# Which of the crystals of three elements has the density we want?

Among 14 crystals of three elements, the aim is one with a density of 6.2 g/cm³, give or take 0.3 g/cm³. The density is calculated with SCAN in VASP for one candidate after another. Known values of mean atomic mass for all candidates are collected below.

| candidate | structure | mean atomic mass (u) |
|---|---|---|
| ScHfIr4 | F-43m | 165.4 |
| SrYPb6 | Fm-3m | 177.5 |
| Al3Sb2As | I-4m2 | 66.6 |
| Sr3ZnO | Pm-3m | 68.8 |
| TiVAs | P4/nmm | 57.9 |
| MgCr2O4 | spinel | 27.5 |
| Al2AsN | P3m1 | 35.7 |
| K2MgO2 | Immm | 26.9 |
| Sr2HfO4 | I4/mmm | 59.7 |
| ScGaN2 | R-3m | 35.7 |
| InNiBi | half-Heusler | 127.5 |
| LaYF6 | P2/m | 42.7 |
| SiGe10Pb | P1 | 80.1 |
| CdSiAs2 | I-42d | 72.6 |

A useful pattern holds for crystals of three elements in earlier results: a higher mean atomic mass mostly comes with a higher density.

The search starts with Sr3ZnO, which gives 4.2 g/cm³. Below the target, then. Next in line is SiGe10Pb, chosen for its higher mean atomic mass of 80.1 u, and it gives 6.1 g/cm³. That matches the target of 6.2 g/cm³, so this crystal is the one sought.